I tried to identify which of 10 crystals that contain zirconium has an effective hole mass matching 2.53 mₑ within 0.08 mₑ. For this I ran PBEsol calculations in VASP 6.6.1, one candidate at a time.

From earlier calculations, I already knew the minimum direct gap of each candidate. These values are listed here:

| candidate | minimum direct gap (eV) |
|---|---|
| ZrTiO4 (Pmmm) | 1.92 |
| Zr2HfTiO8 (P-1) | 2.49 |
| ZrSi2O6 (C2) | 5.41 |
| Ca2ZrSnS6 (P2_1/c) | 0.71 |
| ZrNiSn (half-Heusler) | 0.86 |
| La2ZrPbO6 (R-3) | 2.59 |
| Zr2SiN4 (Imma) | 0.95 |
| ZrHfSn2O6 (P4mm) | 2.01 |
| SrZrSnPbO6 (P4/mmm) | 2.31 |
| ZrHfO4 (Pmma) | 4.37 |

For crystals that contain zirconium, earlier results suggest that the effective hole mass is mostly larger when the minimum direct gap is larger. I used this rule to pick candidates.

The search started with Zr2SiN4, whose effective hole mass turned out to be 0.56 mₑ.

To bring the result up, I went to ZrHfO4, which has a larger minimum direct gap (4.37 eV). Its result was 2.57 mₑ.

This crystal is the one I was looking for, so the search ended there.